### Finding the biaxial strain in the (001) plane that gives AlGa3P2N2 (Cmm2) a chosen maximum zone-centre phonon frequency without LO shift

Problem: find the biaxial strain in the (001) plane for which the calculated maximum zone-centre phonon frequency without LO shift of AlGa3P2N2 (Cmm2) lies within 2.0 cm⁻¹ of 524.5 cm⁻¹. Method: PBEsol, in Quantum ESPRESSO 7.5. Only the following settings are available for runs: 0, +1.2, +2.4 and +3.6 %.

We begin at 0 % and obtain 551.4 cm⁻¹. The result at the extreme setting exceeds the target, which leaves settings on a single side. Of these, +1.2 % is the next to run, and it returns 537.7 cm⁻¹.

The linear estimate from the last two runs is about +2.4 %. The nearest setting we can use is +2.4 %, and it yields 523.8 cm⁻¹. The value falls within the tolerance, so no further runs are needed. In all, the search took three runs.

Here is the full list of runs from this exercise, kept in the order of calculation.

```
strain (%)  max. phonon at Γ, no LO shift (cm⁻¹)
0                                          551.4
1.2                                        537.7
2.4                                        523.8
```